### Finding the pressure for a set band gap in GeSn3O4 (Cm)

At which pressure does the band gap of GeSn3O4 (Cm) come to 1.04 eV, within 0.02 eV? Calculations with PBEsol in GPAW 26.7.0 answer this. Before these calculations, a relaxation with rev-vdW-DF2 fixed the crystal structures. Only the settings 0, 1.5, 3 and 6 GPa are available for this search.

The first run, at 0 GPa, gives 1.26 eV. The first result, from a setting at the end of the range, lies above the target. The remaining settings all lie on one side, and the search picks 3 GPa from them. This run returns 1.05 eV. This lies within the tolerance, so the search stops here.